At which biaxial strain in the (001) plane does the minimum direct gap of GeSiC2 (P-4m2) reach 2.030 eV, within 0.004 eV? This is determined by calculations with PBE+D3 in PySCF 2.15.1. Prior to these calculations, all structures were relaxed with PBE. No settings other than -2.25, -1.5, -0.75 and 0 % were considered in the calculations.

The first run, at 0 %, gives 1.941 eV. The extreme setting used first gave too low a value. Consequently, only the settings on one side were left to be tried, and the run with -1.5 % followed, yielding 1.997 eV. The target is estimated at about -2.38 % by a straight line through the two latest runs. The nearest setting that can be used is -2.25 %, and it gives 2.029 eV. This value lies within the tolerance, so the search was concluded after three runs.